Identification of a crystal of prescribed band gap among crystals of three elements

A band gap of 1.48 eV, to within 0.20 eV, is sought among 15 crystals of three elements. One candidate at a time is calculated with HSE12s in the unnamed plane-wave code. The crystal structures were relaxed beforehand with HSE06. Known values of the mean atomic mass are given for all candidates in the following table.

```
candidate,mean atomic mass (u)
MgVO3 (Cmcm),25
ScInN2 (P-6m2),47
HgZnTe2 (I-42d),130
CaCu2S2 (P-3m1),46
ScInN2 (P3m1),47
Ag2SiTe3 (Cmc2_1),104
MgZrO3 (R-3),33
CaCu2Te2 (P-3m1),84
ZrCdO3 (R-3),50
LaNbO4 (I4_1/a),49
HC2N3 (Cmc2_1),11
ZnGeO3 (Pnma),37
ZrCoO3 (R-3),40
Ca2SnO4 (Pbam),38
ZrNiO3 (R-3),40
```

For crystals of three elements, a smaller band gap has mostly been found together with a higher mean atomic mass in earlier results, and candidates are chosen on this basis.

The search is begun with ZrCdO3, for which 5.05 eV is obtained.

Too high a value calls for a higher mean atomic mass, and Ag2SiTe3, with 104 u, is calculated next, yielding 1.37 eV.

The crystal looked for is thus identified, its result matching the target of 1.48 eV.